**Screening crystals of three elements for a target shear modulus**

We search 11 crystals of three elements for a shear modulus of 75.91 GPa, allowing a deviation of 3.00 GPa. The calculations, one candidate at a time, use SevenNet-l3i5 in SevenNet.

From earlier calculations we know the volume per atom of each candidate, and these values are collected in the table that follows.

```
candidate         volume per atom (Å³)
Al2AsP (R-3m)                   17.263
ScAlO3 (R3c)                    10.050
Zr3NbO8 (Amm2)                  11.588
HfV3O8 (Pm)                     17.756
Al5As2P3 (R3m)                  21.759
Cr2GeO4 (spinel)                12.071
TiVC2 (Fd-3m)                    9.560
Mg2HgO3 (Immm)                  11.683
Ge2SnPb (R3m)                   31.176
CoNi2Pd (P2/m)                  12.171
La2Mn2O7 (Fd-3m)                12.758
```

Among crystals of three elements, earlier results show that the shear modulus is mostly lower when the volume per atom is larger, which gives us a sensible order in which to test the candidates.

We begin the search with Al5As2P3, obtaining a shear modulus of 36.93 GPa.

That falls short of the target, so we move to HfV3O8, which has a smaller volume per atom of 17.756 Å³. The calculation gives 21.03 GPa.

The rule of thumb fails for HfV3O8, whose result lies further from the target than before. The volume per atom alone does not settle the matter, and we carry on. Since we are below the target, the next candidate should have a smaller volume per atom. We choose TiVC2, whose volume per atom is 9.560 Å³, and get 157.07 GPa.

A straight line through the last two results puts the target at a volume per atom of about 14.450 Å³. Of the candidates left, La2Mn2O7 is closest, at 12.758 Å³. It gives 71.01 GPa.

From the last two results, a linear estimate gives a volume per atom of roughly 12.576 Å³. Among the candidates left, CoNi2Pd is nearest with 12.171 Å³. The result is 75.92 GPa.

With this result the search is over, because this crystal is the one being sought.